**Screening crystals of space group P-62m for a target density**

Using the unnamed code with PBE, the workflow calculates the density of 13 crystals of space group P-62m one by one until it finds a value of 2.797 g/cm³, within 0.200 g/cm³.

Each candidate's mean atomic mass is already known and serves as a guide. The values are listed below.

| candidate | mean atomic mass (u) |
|---|---|
| K3In3AuSi2 | 79 |
| Rh5Ir | 118 |
| Nb2MoN3 | 54 |
| Be5Ir | 40 |
| GaBi2Sb3S | 126 |
| Sc2As3Se3 | 69 |
| Be7Te | 24 |
| Si5Ge2 | 41 |
| In6O | 101 |
| Nb3B5 | 42 |
| Ti3H2 | 29 |
| TiSe3 | 71 |
| ScB2N3 | 18 |

The choice is guided by earlier results for crystals of space group P-62m, where the density is mostly higher when the mean atomic mass is higher. Starting the search, TiSe3 is calculated first and gives 4.905 g/cm³. Since the result lies above the target, a crystal with a lower mean atomic mass is taken next: Si5Ge2, at 41 u, which gives 2.839 g/cm³. With this value the crystal meets the requirement, and no further candidates need to be calculated.